Task: find the biaxial strain in the (001) plane at which the volume per atom of Mg3As2 (Pn-3m) reaches 22.981 Å³, within 0.040 Å³. We answer this with LDA calculations in VASP 6.6.1. Pick the setting from this list: 0, +0.8, +1.6 and +2.4 %. Other values cannot be run.

First we calculate at 0 %. This gives 22.735 Å³.
With +0.8 % we get 22.976 Å³. We chose this setting because the last value was too low and stretching a crystal usually gives it more volume.
The run at +0.8 % gives 22.976 Å³. This is within the tolerance, so the search ends after two runs.